The volume per atom of LiRuN (P6_3mc) is to be brought to 12.750 Å³, within 0.020 Å³, by adjusting the biaxial strain in the (0001) plane. All runs use PBE in VASP. Only the settings 0, +0.8, +1.6 and +2.4 % are accessible to the calculations.

The run at +2.4 % returns 13.074 Å³.

At this stage the result is too high. It is known that stretching a crystal usually gives it more volume. The search therefore moves to +1.6 %, where the value is 12.972 Å³.

On a linear estimate from the last two runs, about -0.14 % is required. The run at 0 %, closest to this, gives 12.749 Å³.

The target is thereby reached within the tolerance, which ends the search after a total of three runs.